Selection of a crystal by ionisation energy from films with (11-20) faces

Among 10 films with (11-20) faces, a crystal with an ionisation energy of 7.135 eV, within 0.080 eV, was sought. Candidates were calculated one after another with PBE0@PBE in GPAW. The geometries used here came from an earlier relaxation with PBE.

Values of the band gap, taken from earlier calculations, were available for all candidates and are listed below.

```
candidate,crystal structure,film,band gap (eV)
MgZn3Se2S2(11-20),P3m1,10.0 Å,3.88
HfAlN2F(11-20),P-6m2,10.0 Å,2.34
Si3Ge(11-20),P3m1,"15.6 Å, H-capped",2.10
AlN(11-20),wurtzite,6.3 Å,4.71
YAlO3(11-20),R-3c,10.6 Å,6.38
MgZnSeS(11-20),P3m1,10.1 Å,4.15
MgZnO2(11-20),R-3m,6.1 Å,3.46
CaCd2As2(11-20),P-3m1,8.9 Å,1.51
AlGaInP3(11-20),P3m1,8.0 Å,2.76
MgSiN2(11-20),P3m1,9.3 Å,3.73
```

For films with (11-20) faces, earlier results showed that the ionisation energy was mostly higher where the band gap was larger. The search made use of this.

The first candidate was HfAlN2F(11-20), with an ionisation energy of 5.404 eV. The result fell short of the target, and AlN(11-20), whose band gap was 4.71 eV, was chosen for its larger band gap. It gave 7.136 eV. The result matched the target of 7.135 eV within the tolerance, so this crystal was the one sought.